# Picking a candidate from crystals that contain aluminium with a given band gap

To find which of 12 crystals that contain aluminium has a band gap of 2.8 eV within 0.1 eV, I calculated the band gap for one candidate at a time with r2SCAN in VASP 6.6.1.

The formation energy of every candidate is available from previous calculations, listed below.

| candidate | structure | formation energy (eV/atom) |
|---|---|---|
| ScAlO3 | R-3c | −3.53 |
| Al3As2N | Cmc2_1 | −0.83 |
| Li2AlGaTe2Se2 | P1 | −0.98 |
| Al3Ag | Cmmm | 0.02 |
| NbAlO4 | Cmc2_1 | −2.92 |
| AlGaInSb2As | Pm | −0.28 |
| Zr2Al3C4 | P6_3/mmc | −0.67 |
| AlBN2 | Cm | −1.19 |
| TiTaAl2C4 | C2/m | −0.27 |
| CaAlSbS | R3m | −1.15 |
| AlInBi2 | Amm2 | 0.11 |
| Mg2AlCuTe4 | I-42m | −0.72 |

What helps in picking candidates is that, for crystals that contain aluminium, earlier results mostly pair a higher formation energy with a smaller band gap.

The first candidate is TiTaAl2C4, and its band gap comes out at 0.0 eV.

Too low. A lower formation energy should help, so AlBN2 is next, with a formation energy of −1.19 eV/atom, and it gives 2.8 eV.

So this crystal is the one, found after two runs.